The question is at which biaxial strain in the (100) plane the density of Ti2TaAl3 (Pmmm) reaches 5.996 g/cm³, within 0.005 g/cm³. Calculations with SevenNet-0 in SevenNet answer it. The permitted settings are 0, +1, +2 and +3 %. Runs at other settings are not possible.

Run one is at 0 %. It gives 6.025 g/cm³. The value so far is too high. It is known that stretching a crystal usually lowers its density. The next setting is chosen on the side this points to. That setting is +1 %. It gives 5.994 g/cm³. The tolerance is met. The search is complete after two runs. A value of exactly 5.996 g/cm³ is expected near +0.94 %, by interpolation between the runs.